Search among crystals of four elements for a specified formation energy

From a set of 9 crystals of four elements, a crystal with a formation energy of −0.458 eV/atom (tolerance 0.060 eV/atom) is sought. The calculations are carried out with MACE-MPA-0 in MACE, for one candidate at a time. For each candidate, the mean nearest-neighbour distance is available from earlier work and appears in the table below.

| candidate | mean nearest-neighbour distance (Å) |
|---|---|
| AlRuBi2O6 (I4/m) | 2.0407 |
| SiGeN2O (P2_1) | 1.7061 |
| CsYHgS3 (Cmcm) | 2.7527 |
| CaSnSO2 (P4/mmm) | 2.3098 |
| BaReBiSb (I4/mmm) | 3.0328 |
| Mg3ZnSe2S2 (P3m1) | 2.4872 |
| CsGeI2Br (P4/mmm) | 3.1652 |
| YHf2TaO8 (I-4) | 2.0135 |
| Fe3NiPdPt (Amm2) | 2.6155 |

The search is guided by earlier results for crystals of four elements: in these, a larger mean nearest-neighbour distance is mostly accompanied by a higher formation energy.

The first candidate is CaSnSO2, whose formation energy comes out as −1.631 eV/atom. With the value too low, BaReBiSb is chosen next for its larger mean nearest-neighbour distance of 3.0328 Å. The calculation returns −0.009 eV/atom. From the last two results, a linear estimate suggests a mean nearest-neighbour distance of about 2.8327 Å. The nearest candidate still available is CsYHgS3, with a mean nearest-neighbour distance of 2.7527 Å. It returns −1.293 eV/atom. After three runs, the search is closed without a result. The rule used to select candidates, taken together with the values already computed, places the required mean nearest-neighbour distance between 2.7527 Å and 3.0328 Å. No untried candidate lies in this range. Of the crystals examined, BaReBiSb came nearest, with −0.009 eV/atom.